AlGa3O6 (Cm): solving for the strain along [010] under uniaxial stress at a wanted minimum direct gap

For AlGa3O6 (Cm), I searched for the strain along [010] under uniaxial stress that gives a minimum direct gap of 2.88 eV within 0.01 eV, using revPBE+D3(BJ) in CP2K. Structures were not relaxed at this level but taken from a PBEsol relaxation. The setting can only take the values -2, -1, 0, +1 and +2 %.

Starting at 0 % gives 2.84 eV. Below the target, and one run cannot tell which way to move. At +1 %: 2.80 eV. The last two runs, joined by a straight line, reach the target at roughly −1.0 %. At −1 %, the nearest possible setting, the result is 2.88 eV. This meets the target within the tolerance. Total: three runs.